Sought: the biaxial strain in the (0001) plane that brings the volume per atom of KCd4P3 (R-3m) to 22.20 Å³, within 0.07 Å³. Each run uses PBEsol+D3(BJ) in SIESTA 5.4.2. Runs are restricted to -3, -1.5, 0, +1.5 and +3 %, and the search is confined to these settings.

At 0 %, the first calculation gives 22.60 Å³.
It is known that stretching a crystal usually gives it more volume. Because the current value is too high, the next run used -1.5 % and obtained 22.21 Å³.
That meets the target: at -1.5 %, the result is 22.21 Å³, after two runs.